This section determines the biaxial strain in the (110) plane required for Sr2VIrO6 (I4/m) to reach a density of 7.457 g/cm³ within 0.010 g/cm³. All runs were performed in UPET at the PET-OMAD-S+D3(BJ) level. Only the settings 0, +1, +2 and +3 % can be used for the runs.

The search was started at 0 %, where a value of 7.552 g/cm³ was obtained. As the result is too high and stretching a crystal usually lowers its density, the search was moved accordingly. With +1 %, 7.460 g/cm³ was obtained. The required value of 7.457 g/cm³ is reproduced within the tolerance. No further settings were tried.